Looking among 12 films with (010) faces for an ionisation energy of 6.66 eV within 0.10 eV. Ionisation energy is calculated for one candidate at a time, with HSE06@PBE in GPAW. Before these runs, each structure was relaxed with r2SCAN.

Each candidate already has a calculated band gap, listed below.

| candidate | crystal structure | film | band gap (eV) |
|---|---|---|---|
| Cd2HgTe2S(010) | Imm2 | 4.5 Å | 1.87 |
| AlGa2As2P(010) | Imm2 | 5.9 Å | 0.94 |
| GeSnTe2(010) | Cm | 6.4 Å | 0.88 |
| Sr3As4(010) | Fdd2 | 8.9 Å | 1.24 |
| Li3Al2GaO6(010) | C2/m | 4.3 Å | 4.10 |
| Zn2BeTeS2(010) | Imm2 | 5.9 Å | 1.75 |
| InAgS2(010) | Pna2_1 | 4.1 Å | 3.02 |
| SiGeO4(010) | Pc | 7.1 Å | 4.98 |
| Ta2O5(010) | Pmmn | 6.5 Å | 3.79 |
| Au2O3(010) | Fdd2 | 6.4 Å | 1.03 |
| BeCd4Te3Se2(010) | Cm | 6.5 Å | 2.34 |
| CsGeBr2Cl(010) | Cm | 12.0 Å | 3.45 |

In earlier results for films with (010) faces, the ionisation energy is mostly higher when the band gap is larger. This is used to pick candidates. Run 1 is GeSnTe2(010), with ionisation energy at 4.93 eV. That is too low, so the next candidate has a larger band gap: InAgS2(010), with 3.02 eV. It gives 6.73 eV. This is the crystal sought, found after two runs.